On the choice of biaxial strain in the (0001) plane for a specified mean nearest-neighbour distance in MgZn2O3 (P3m1)

This section determines, by calculation with rigid-ion Morse in LAMMPS 22 Jul 2025, the biaxial strain in the (0001) plane that gives MgZn2O3 (P3m1) a mean nearest-neighbour distance of 1.9562 Å to within 0.0009 Å. At settings other than -3, -2, -1 and 0 %, no runs could be done.

The first run, at 0 %, gives 1.9681 Å.

It is known that stretching a crystal usually moves its atoms apart. With the current value too high, the search therefore moves to -2 %, where the result is 1.9564 Å.

This result is close enough to the target of 1.9562 Å, so the search stops here, after two runs in total.